# A screen of crystals that contain manganese for a given mean nearest-neighbour distance

We search among 11 crystals that contain manganese for one with a mean nearest-neighbour distance of 1.8982 Å. A difference of 0.0300 Å is allowed. Each candidate is calculated in turn with PBEsol in CP2K.

The known values of the mean atomic mass are these:

| candidate | structure | mean atomic mass (u) |
|---|---|---|
| MnCdSe2 | R-3m | 81.32 |
| MnB2 | P6/mmm | 25.52 |
| BaMn2P2 | P-3m1 | 61.83 |
| Mn3Ir | P6_3/mmc | 89.26 |
| SrMnBi2 | I4/mmm | 140.13 |
| MnNi2Sb | P6_3/mmc | 73.52 |
| SrMn2P2 | P-3m1 | 51.89 |
| MnSe | rock salt | 66.95 |
| MnCo2NiB4 | Pm | 34.34 |
| MnInCl3 | R3m | 55.22 |
| MnFe2Ni2Pd | Cm | 65.07 |

Among crystals that contain manganese, a higher mean atomic mass mostly goes with a larger mean nearest-neighbour distance. Earlier results show this. It guides our choice.

We start with MnInCl3. The result is 2.6108 Å.

Too high. We need a lower mean atomic mass, so we take MnCo2NiB4 (34.34 u). It gives 1.9570 Å.

A linear estimate through the two most recent results gives a mean atomic mass of about 32.46 u. Of the candidates still available, MnB2 lies nearest at 25.52 u, and its result is 1.8959 Å.

The result is close enough to 1.8982 Å, and the search stops here.